Task: find the strain along [111] under uniaxial stress at which GaP (zinc blende) has a volume per atom of 19.97 Å³, give or take 0.01 Å³. Each run uses PBEsol in VASP. Calculations can be run at -0.75, 0, +0.75 and +1.5 %, and at no other setting.

Run one, at 0 %, returns 20.07 Å³. The result so far is too high. Physics gives a guide here: stretching a crystal usually gives it more volume. Following it, we choose −0.75 % and obtain 19.98 Å³. This meets the target of 19.97 Å³. We stop here.